## Finding the thickness of a film with (010) faces that gives Nb2As3P (Cm) the wanted mean nearest-neighbour distance

Here the target is a mean nearest-neighbour distance of 2.5267 Å for Nb2As3P (Cm), within 0.0020 Å, and the quantity we vary is the thickness of a film with (010) faces. Calculations are done with r2SCAN+D3(BJ) in the unnamed plane-wave code. Keep in mind that calculations are available only at 5, 6.7, 8.3 and 10 Å, so the answer has to be one of these settings.

A first run at 8.3 Å gives 2.5218 Å. Too low. To learn which direction helps, we make a second run at 6.7 Å and obtain 2.5049 Å. We moved away from the target, so the next run is at 10 Å, in the opposite direction. It gives 2.5268 Å. That is close enough to the target of 2.5267 Å, and the search ends after three runs.